Finding a crystal with a target density of states near the Fermi level among crystals of space group F-43m

The question is which of 12 crystals of space group F-43m has a density of states near the Fermi level of 0.749 states/eV per atom, within 0.020 states/eV per atom. The density of states near the Fermi level was calculated for one candidate at a time, with TPSS in VASP.

The mean atomic mass is already known for all candidates:

```
candidate	mean atomic mass (u)
ZrTiIrMo	106.8
TiTaIrMo	129.2
LiGaInPt	96.6
LiGaCdPt	96.0
Li2AuSn	82.4
LiGaAuPt	117.2
KNbCdWO6	52.4
TiIrWMo	130.0
TiVIrMo	96.7
KCaNbWO6	45.2
LiGaAgPt	94.9
CsRbAgAuCl6	73.6
```

Among crystals of space group F-43m, a higher mean atomic mass has generally gone together with a higher density of states near the Fermi level in earlier results. The selection here is guided accordingly.

The calculation for TiVIrMo, the first candidate, gives 0.388 states/eV per atom.

Since the result is below the target, I chose a crystal with a higher mean atomic mass, namely TiIrWMo (130.0 u), which gave 0.759 states/eV per atom.

The result agrees with 0.749 states/eV per atom, which identifies this crystal as the one sought.